The task: find, among 10 crystals that contain manganese, a crystal whose net spin moment per atom equals 1.76 μB to within 0.05 μB. AM05 calculations in Quantum ESPRESSO 7.5 handle one candidate at a time. All structures were relaxed with PBEsol before these calculations. For each candidate, the table gives the density of states near the Fermi level known from earlier calculations.

```
candidate               DOS within 0.2 eV of the Fermi level (states/eV per atom)
Mn3Ni2PtSb3 (P3m1)                                                            0.3
MnCrTe2 (P-3m1)                                                               0.6
Mn4Al5Ni (P4/mmm)                                                             0.5
Ba2MnCu2Se2O2 (I4/mmm)                                                        0.4
BaMn2As2 (I4/mmm)                                                             0.2
Mn4Te3Se (P-6m2)                                                              0.9
MnGaCo2 (Heusler)                                                             0.6
MnFe3 (P2/m)                                                                  1.1
MnCoTeSe (P3m1)                                                               0.8
Mn4Al5Co (P4/mmm)                                                             0.5
```

To choose candidates, we use a trend from earlier results: among crystals that contain manganese, a higher density of states near the Fermi level mostly comes with a larger net spin moment per atom.

1. Mn4Al5Ni comes first. Its net spin moment per atom is 0.89 μB.
2. The value lies below the target, so the next candidate has a higher density of states near the Fermi level: MnCoTeSe at 0.8 states/eV per atom, giving 0.83 μB.
3. This result for MnCoTeSe departs from the target despite its density of states near the Fermi level, so the rule of thumb has limits. The search goes on. Since the value is too low, we choose MnFe3, with a higher density of states near the Fermi level of 1.1 states/eV per atom, and obtain 1.77 μB.

This meets the target 1.76 μB, so this crystal is the one we look for. The search ends after three runs.